We search for the biaxial strain in the (0001) plane that brings the effective electron mass of LaAlO3 (R-3c) to 0.77 mₑ, within 0.02 mₑ, using optB88-vdW calculations in SIESTA. Runs can be made at -0.8, 0, +0.8 and +1.6 % and at no other settings.

A first run at 0 % gives 0.85 mₑ. Too high, and the direction is not yet known. A probe at -0.8 % gives 0.76 mₑ. This lies within the tolerance, and the search is complete. Exactly 0.77 mₑ corresponds, by interpolation, to about -0.711 %.